# Finding the share of B replaced by Al at which BN (P-6m2) reaches a set mean nearest-neighbour distance

I want the share of B replaced by Al that brings the mean nearest-neighbour distance of BN (P-6m2) to 1.69 Å, within 0.02 Å, and I find it through rVV10 calculations in the unnamed code. Calculations can be run at 0, 16.7, 50, 83.3 and 100 %, but not at values in between or beyond these.

I start at 50 %, which gives 1.56 Å. That is too low, and one run does not tell me which way to go, so I make a second run at 100 %. It gives 1.82 Å.

A straight line through the last two runs reaches the target at about 75 %. The nearest available setting is 83.3 %, which gives 1.70 Å. The value is within the tolerance, which completes the search in three runs.